To find which of 11 crystals that contain niobium had a density of 16.38 g/cm³ (tolerance 0.30 g/cm³), I calculated the density candidate by candidate using UPET with PET-OMAD-S. I already had the mean atomic mass for all candidates:

```
candidate          mean atomic mass (u)
HfTaNb2C3 (R3m)                   83.04
NbInN2 (P4/mmm)                   58.94
NbSbTe4 (Cmmm)                   120.84
Ta3NbWMo3 (Cmm2)                 138.43
Nb3N5 (Cmcm)                      43.59
NbW3 (Cu3Au type)                161.11
Ta2NbPO10 (Pm)                    46.13
Cs2NbCuSe4 (Fddd)                 92.27
TaNbAl6 (C2/m)                    54.47
NbNiRuSi2 (I-4m2)                 61.77
Ti2NbCN2 (P3m1)                   38.11
```

For crystals that contain niobium, a higher mean atomic mass had mostly gone with a higher density in earlier results. I chose candidates with that in mind.

My first pick was Nb3N5, with a result of 5.72 g/cm³. That was too low, so I took a crystal with a higher mean atomic mass next: NbW3, with a mean atomic mass of 161.11 u. It gave 16.21 g/cm³. After two runs, NbW3 gave 16.21 g/cm³, which was within tolerance.